The question is which biaxial strain in the (0001) plane gives B3Sb2P (P3m1) a mean nearest-neighbour distance of 2.1205 Å, within 0.0020 Å. Runs at several settings with PBEsol in ABINIT 10.8.3 answer it. For reference, the available settings are -1, 0, +1 and +2 %, and no others.

A first run is made at 0 %. The result is 2.0995 Å. It is known that stretching a crystal usually moves its atoms apart. With the current value too low, the next setting to try is +1 %, which yields 2.1105 Å. A straight line through the last two runs reaches the target at about +1.9 %. The nearest available setting is +2 %, which gives 2.1216 Å. The value is now close enough to 2.1205 Å, and the search ends after three runs.

The table below lists every run described above, in the order in which they were made.

```json
[
  {"strain (%)": 0, "mean nearest-neighbour distance (Å)": 2.0995},
  {"strain (%)": 1, "mean nearest-neighbour distance (Å)": 2.1105},
  {"strain (%)": 2, "mean nearest-neighbour distance (Å)": 2.1216}
]
```